Tuning the mean nearest-neighbour distance of Ti3MoSi3Ge (Pm) by biaxial strain in the (001) plane

Runs with PET-MAD-S 1.6 in UPET search for the biaxial strain in the (001) plane that brings the mean nearest-neighbour distance of Ti3MoSi3Ge (Pm) to 2.539 Å, within 0.001 Å. The available settings are -2, -1, 0, +1 and +2 %, and nothing in between can be run.

Starting at 0 % yields 2.530 Å.

The value so far is too low. Since stretching a crystal usually moves its atoms apart, the next setting is +2 %. It gives 2.539 Å.

This lies within the tolerance. Done in two runs.